### Which of the scandium vacancies has the defect formation energy I want?

I had 11 scandium vacancies and wanted one with a defect formation energy of 8.8 eV, give or take 0.3 eV. Using PET-OMat-S in UPET 0.3.1, I calculated the defect formation energy for one candidate after another. The table below lists the outward shift of the neighbours for every candidate, taken from earlier calculations.

| candidate | crystal structure | defect | mean outward shift of neighbours (Å) |
|---|---|---|---|
| Sc6InN7 | Immm | Sc vacancy (site 3 of 3), cell of 27 atoms | 0.15 |
| Sc2GaInN4 | R-3m | Sc vacancy, cell of 31 atoms | 0.12 |
| Y2Sc3N5 | R-3m | Sc vacancy (site 1 of 2), cell of 29 atoms | 0.18 |
| Sc2BC2 | I4/mmm | Sc vacancy, cell of 24 atoms | 0.14 |
| ScZrGa2Ge2 | Amm2 | Sc vacancy, cell of 35 atoms | -0.09 |
| Sc3AuRu2 | P4/mmm | Sc vacancy (13-fold site), cell of 23 atoms | -0.03 |
| Sc2AlN3 | P-3m1 | Sc vacancy (site 1 of 3), cell of 47 atoms | 0.09 |
| Sc3AlIn2N6 | P31m | Sc vacancy, cell of 35 atoms | 0.18 |
| YSc3O6 | R3 | Sc vacancy (site 1 of 3), cell of 39 atoms | 0.29 |
| ScP | rock salt | Sc vacancy, cell of 31 atoms | 0.02 |
| Sc6GaTe2 | P-62m | Sc vacancy (12-fold site), cell of 26 atoms | -0.11 |

Earlier results offer a useful hint for scandium vacancies. Those with a larger outward shift of the neighbours mostly also have a higher defect formation energy, so I chose with that in mind. I started with the Sc vacancy in Sc2BC2, which gives 4.4 eV. The value is too low, so the next candidate has a larger outward shift of the neighbours: the Sc vacancy in YSc3O6, at 0.29 Å, giving 13.0 eV. The result is above the target, so I picked the Sc vacancy in Sc6InN7, whose outward shift of the neighbours is smaller at 0.15 Å. It gives 8.9 eV. That value is what I was looking for, so the search ends with this crystal.